# Setting the lattice parameter c of VGaS4 (Cmmm) by varying the pressure

Using MACE-MPA-0 in MACE, we search for the pressure at which the lattice parameter c of VGaS4 (Cmmm) equals 3.351 Å, give or take 0.004 Å. Since calculations could be done at 0, 3, 6 and 12 GPa only, the question must be answered among these values.

At 0 GPa, the starting point, the result is 3.442 Å.

Because pressure usually shortens the lattice parameters and the current value is too high, the search moves to 3 GPa. The result there is 3.440 Å.

Still short of the target, we push on to 6 GPa, where the result is 3.415 Å.

A linear estimate based on the last two results gives about 13.7 GPa. The closest setting available is 12 GPa, and there the result is 3.354 Å.

This is within the tolerance, so the search ends here.